Among 15 crystals of four elements, we looked for a crystal with a minimum direct gap of 0.93 eV, within 0.10 eV. Each candidate was calculated separately with PBEsol+D3(BJ) in SIESTA 5.4.2. We started from the volume per atom of the candidates, which earlier calculations had already provided, as given below.

```
candidate,structure,volume per atom (Å³)
InBSbP,R3m,21.264
Al2GaSb2As,P3m1,26.457
Zn2HgSeS2,Cm,21.347
KLiBi2O6,R3,13.700
Mg4CdSe3S2,I-4m2,24.890
Mg3BeHg3Se7,R3m,25.554
Zn2Al3InO8,Cm,10.397
In4TeSe2S,Pm,29.075
Mg3BeHg3S7,R3m,22.157
Cs2AgBiF6,Fm-3m,19.640
CaCdS2O8,Amm2,12.121
K5AuAsP,P6_3mc,30.359
BaAlSiH,P3m1,19.628
AlInSbP,Pmm2,26.463
NaZnHBr2,Pmmm,18.789
```

Earlier results for crystals of four elements showed that those with a larger volume per atom mostly had a smaller minimum direct gap, and this guided the choice of candidates.

The first candidate was BaAlSiH, whose minimum direct gap came out at 1.24 eV.

The result was above the target, and we moved to a larger volume per atom with InBSbP (21.264 Å³), which gave 0.86 eV.

This was the crystal we had been looking for, and the search ended there.